The task is to determine the biaxial strain in the (001) plane that brings the density of Ba2ScNbO6 (Fm-3m) to 6.07 g/cm³ ± 0.01 g/cm³, by calculations with PBEsol in VASP 6.6.1. The accessible settings are limited to -1.6, -0.8, 0, +0.8 and +1.6 %.

Starting at −0.8 %, the calculation returns 6.22 g/cm³. The value so far is too high. Since stretching a crystal usually lowers its density, the next setting is 0 %. It gives 6.15 g/cm³.

By a linear estimate from the two most recent runs, the target lies at about +0.91 %. At +0.8 %, the nearest available setting, the result is 6.08 g/cm³. This meets the tolerance. The search is complete.